**GaInSeS (R3m): volume per atom against biaxial strain in the (0001) plane**

At what biaxial strain in the (0001) plane does the volume per atom of GaInSeS (R3m) reach 26.8 Å³, within 0.1 Å³? To be settled by MACE-MPA-0+D3(BJ) calculations in MACE 0.3.16. The available settings are -1.6, -0.8, 0, +0.8 and +1.6 %. No runs are possible between or beyond them.

Starting at 0 % gives 26.2 Å³. +1.6 % next, because the value is too low and stretching a crystal usually gives it more volume. Result: 26.8 Å³. That meets the target of 26.8 Å³ within tolerance. No further runs needed.